The band gap of Ga2O3 (R-3c) is to be brought to 2.322 eV, within 0.009 eV, by choosing the strain along [0001] under uniaxial stress. PBE calculations in Quantum ESPRESSO 7.5 are used. The possible settings are -1.2, 0, +1.2 and +2.4 %. Values between them were not calculated.

The search starts at 0 %. This gives 2.383 eV. The value is above the target. The direction is not yet known, so a second run follows at +1.2 %. The result is 2.324 eV. The value is within the tolerance of the target, so the search stopped.